Searching among crystals of space group I-4m2 for a target effective hole mass

Which of 13 crystals of space group I-4m2 has an effective hole mass of 3.0 mₑ, to within 0.1 mₑ? To answer this, the effective hole mass is calculated with r2SCAN in the unnamed plane-wave code for one candidate at a time.

The candidates, together with their minimum direct gaps from earlier calculations, are listed below.

| candidate | minimum direct gap (eV) |
|---|---|
| LuScTa2O8 | 4.5 |
| MgZn4S5 | 2.9 |
| ZrGeO4 | 4.1 |
| AlGa4P5 | 1.9 |
| Al2CuAsS2 | 1.3 |
| La3Ge2N3O4 | 1.5 |
| Al2CuAsTe2 | 1.2 |
| YNbSiGeO8 | 3.5 |
| Cd3Hg2SeS4 | 0.5 |
| Al2CuAsSe2 | 1.1 |
| Be4CdTe5 | 2.2 |
| Al2InAs2P | 1.7 |
| Mg2Zn2CdSe5 | 2.0 |

In earlier results for crystals of space group I-4m2, the minimum direct gap and the effective hole mass mostly rise together, those with a larger minimum direct gap having a larger effective hole mass. This serves as a guide to the choice. The first candidate is Al2InAs2P, for which the effective hole mass comes out as 0.2 mₑ. Since the value falls short of the target, the next candidate should have a larger minimum direct gap. The choice falls on ZrGeO4 (4.1 eV), which gives 4.7 mₑ. Drawing a straight line through the two most recent results, the target corresponds to a minimum direct gap of approximately 3.2 eV. The closest remaining candidate is YNbSiGeO8, at 3.5 eV, which gives 3.0 mₑ. The result matches the target of 3.0 mₑ, so this crystal is the one sought.